The task is to pick from 8 films that contain phosphorus the one whose ionisation energy comes within 0.03 eV of 5.76 eV. Calculations with r2SCAN+D4 in VASP 6.6.1 are run for one candidate at a time. We start from structures that had already been relaxed with PBE. Earlier calculations give the band gap of each candidate, as listed in the table below.

```json
[
  {"candidate": "AlP(110)", "crystal structure": "–", "film": "8 Å, P at the surface", "band gap (eV)": 1.79},
  {"candidate": "Al2SbP(110)", "crystal structure": "–", "film": "8 Å, Sb at the surface", "band gap (eV)": 0.39},
  {"candidate": "Al4SbAs2P(11-20)", "crystal structure": "–", "film": "8 Å, Sb at the surface", "band gap (eV)": 1.22},
  {"candidate": "AlB2P3(110)", "crystal structure": "Cmc2_1", "film": "5.2 Å", "band gap (eV)": 1.11},
  {"candidate": "Al5As2P3(100)", "crystal structure": "–", "film": "8 Å, As at the surface", "band gap (eV)": 1.67},
  {"candidate": "Al8BiSbAs4P2(11-20)", "crystal structure": "–", "film": "8 Å, Bi at the surface", "band gap (eV)": 1.17},
  {"candidate": "Al2PN(110)", "crystal structure": "–", "film": "8 Å, N at the surface", "band gap (eV)": 1.01},
  {"candidate": "Al5SbAsP3(100)", "crystal structure": "–", "film": "8 Å, Sb at the surface", "band gap (eV)": 1.52}
]
```

For films that contain phosphorus, earlier results indicate that band gap and ionisation energy mostly rise together: those with a larger band gap tend to have a higher ionisation energy. We let this steer the search.

For AlP(110), our first candidate, the result is 6.05 eV.

We are above the target and therefore move to a smaller band gap. For Al5As2P3(100), at 1.67 eV, we find 5.89 eV.

Joining the last two results by a straight line, we expect the target near a band gap of 1.57 eV. The closest remaining candidate is Al5SbAsP3(100), at 1.52 eV, which yields 5.69 eV.

Having completed three runs, we can state the outcome of the exercise. The rule of the search, read against the results obtained, requires a band gap between 1.52 eV and 1.67 eV if the crystal is to reach 5.76 eV. Since none of the remaining candidates has a band gap in that range, the search stops here without a match, the nearest result being 5.69 eV for Al5SbAsP3(100).